**Tuning the strain normal to the plane of MnFe2Co (P2/m) by changing the biaxial strain in the (001) plane**

For MnFe2Co (P2/m), we looked for the biaxial strain in the (001) plane at which the strain normal to the plane was −0.9 %, give or take 0.2 %. We ran PBE in the unnamed code at one setting after another. We restricted ourselves to -2, -1, +1 and +2 %, because no calculations could be carried out at any other setting.

At +2 %, the first calculation gave −1.5 %.

At this point the value was too low. We knew that a crystal that is stretched in a plane usually gets thinner across it, so we chose +1 % as the next setting, on the side that this pointed to. It gave −0.8 %. That was close enough, and the search ended here.